Goal: find which of 10 crystals that contain barium has a volume per atom of 20.65 Å³, within 0.30 Å³. We calculate the volume per atom one candidate at a time with revPBE in SIESTA 5.4.2. The candidates with their known mean atomic mass:

<table>
<tr><th>candidate</th><th>structure</th><th>mean atomic mass (u)</th></tr>
<tr><td>BaSrZrTiO6</td><td>Pmmm</td><td>46.0</td></tr>
<tr><td>BaRu2P2</td><td>I4/mmm</td><td>80.3</td></tr>
<tr><td>Ba2TiNbO6</td><td>P4/mmm</td><td>51.1</td></tr>
<tr><td>Ba2HfTiO6</td><td>P4/mmm</td><td>59.7</td></tr>
<tr><td>Ba2CdGeO5</td><td>Pmm2</td><td>60.0</td></tr>
<tr><td>BaSrO2</td><td>P4/mmm</td><td>64.2</td></tr>
<tr><td>BaCo2AsPO8</td><td>R3</td><td>37.6</td></tr>
<tr><td>BaCaZr2O6</td><td>Amm2</td><td>45.6</td></tr>
<tr><td>Ba2TiTaO6</td><td>P4/mmm</td><td>59.9</td></tr>
<tr><td>BaCaNb2O6</td><td>P4/mmm</td><td>45.9</td></tr>
</table>

The choice is guided by earlier results for crystals that contain barium, where a higher mean atomic mass mostly came with a larger volume per atom. Ba2HfTiO6 goes first and gives 14.17 Å³. Too low, so we chose BaRu2P2, with a higher mean atomic mass of 80.3 u. It gives 20.51 Å³. This one fits 20.65 Å³ within the tolerance, so the search ends here after two runs.